We search 15 crystals of space group P3m1 that contain arsenic for a maximum zone-centre phonon frequency without LO shift of 309.28 cm⁻¹, allowing a tolerance of 20.00 cm⁻¹. Each candidate is treated individually with UPET 0.3.1 at the PET-MAD-S 1.6 level. Earlier calculations provide the volume per atom for every candidate, as summarised in the following table.

| candidate | volume per atom (Å³) |
|---|---|
| ScGaAsN | 18.2 |
| Ga3SbAsP | 23.9 |
| AlGa2As3 | 22.8 |
| Al4Sb2AsP | 25.5 |
| Ga3SbAsN | 20.6 |
| AlIn2SbAs2 | 28.5 |
| BaSrCdAs2 | 30.6 |
| In3AsPN | 22.9 |
| InBAsP | 19.3 |
| Ga4Sb2AsP | 25.1 |
| Al3Ga3AsP5 | 20.8 |
| Al6SbAs3N2 | 19.2 |
| Al3Sb2As | 27.3 |
| Al2In4As3N3 | 19.6 |
| Al2InBAs4 | 21.9 |

As earlier results for crystals of space group P3m1 that contain arsenic show, candidates whose volume per atom is larger usually have a maximum zone-centre phonon frequency without LO shift that is lower. The search is steered by this trend.

1. Calculation of the maximum zone-centre phonon frequency without LO shift of Al3Ga3AsP5, the first candidate, gives 470.20 cm⁻¹.
2. The result being too high, the search proceeds to Ga4Sb2AsP, whose volume per atom of 25.1 Å³ is larger. It returns 352.34 cm⁻¹.
3. Drawing a straight line through the last two points, the target corresponds to a volume per atom near 26.7 Å³. Of those left, Al3Sb2As is closest at 27.3 Å³, and its result is 354.95 cm⁻¹.
4. For Al3Sb2As, the value departed from the target against expectation, so the volume per atom alone does not determine the outcome. The search proceeds nonetheless. With the result too high, AlIn2SbAs2 is selected for its larger volume per atom (28.5 Å³). Its calculated value is 321.74 cm⁻¹.

This crystal is therefore the one sought, and the search ends after four runs.